The effective electron mass of crystals of three elements: locating a target value

Calculations with PBE in VASP 6.6.1 are used to search 10 crystals of three elements for one with an effective electron mass of 0.14 mₑ, within 0.02 mₑ. Only one candidate is calculated at a time. Earlier calculations give the band gap of the candidates, which is tabulated below.

| candidate | band gap (eV) |
|---|---|
| Al5GaN6 (P31m) | 3.6 |
| ZrSnO4 (Cmmm) | 2.0 |
| NaCuO (I4/mmm) | 1.2 |
| Al2InSb3 (P3m1) | 0.4 |
| Y2Mg3Bi4 (P-43m) | 0.8 |
| Ca3Al2N4 (C2/c) | 2.5 |
| AlPO4 (P3_221) | 5.6 |
| BeHgS2 (R3m) | 0.8 |
| Li6PbO5 (I4mm) | 1.6 |
| NaAgBr2 (P3m1) | 1.7 |

For crystals of three elements, earlier results indicate that the effective electron mass is mostly larger where the band gap is larger. This trend is used in choosing the next candidate. The search is begun with Ca3Al2N4, for which 1.30 mₑ is obtained. The value lies above the target. A candidate with a smaller band gap is therefore needed, and Al2InSb3, with 0.4 eV, is calculated, giving 0.04 mₑ. A value below the target calls for a crystal with a larger band gap. The choice falls on Y2Mg3Bi4 (0.8 eV), which yields 0.13 mₑ. This crystal is therefore the one sought, and the search is ended.